I looked for the pressure at which Li2AuSn (F-43m) has a maximum zone-centre phonon frequency without LO shift of 394.8 cm⁻¹, within 4.0 cm⁻¹. The runs used PET-OMAD-S in UPET. The calculations can only be done at 0, 4, 8 and 16 GPa, so those are the values to pick from.

First I tried 0 GPa. The result was 344.2 cm⁻¹.

The value from the first run was too low, and that run already used an extreme setting. So the search can only go one way. 4 GPa comes next and gives 371.8 cm⁻¹.

Drawing a straight line through the last two points gives about 7.3 GPa. The closest I could run was 8 GPa, which gave 395.1 cm⁻¹.

This lies within the tolerance of the target. The search took three runs.